Using PBE in VASP, I calculate the density of 8 crystals of two elements one at a time until one gives 6.17 g/cm³ within 0.30 g/cm³.

I already have the mean atomic mass for every candidate, as listed here.

| candidate | structure | mean atomic mass (u) |
|---|---|---|
| OsCl | WC type | 112.8 |
| SiB5 | C2/m | 13.7 |
| SiO | P4/mmm | 22.0 |
| GeN | WC type | 43.3 |
| Zr2F | R3m | 67.1 |
| InRu2 | P-4m2 | 105.7 |
| CuGe | P4/mmm | 68.1 |
| SiO2 | P4_12_12 | 20.0 |

I chose candidates with this in mind: among crystals of two elements, earlier results show that the density is mostly higher where the mean atomic mass is higher.

My first calculation is for CuGe and gives 7.48 g/cm³. The result is too high. I move to a lower mean atomic mass and try Zr2F (67.1 u), which gives 6.28 g/cm³. This is the crystal I was looking for.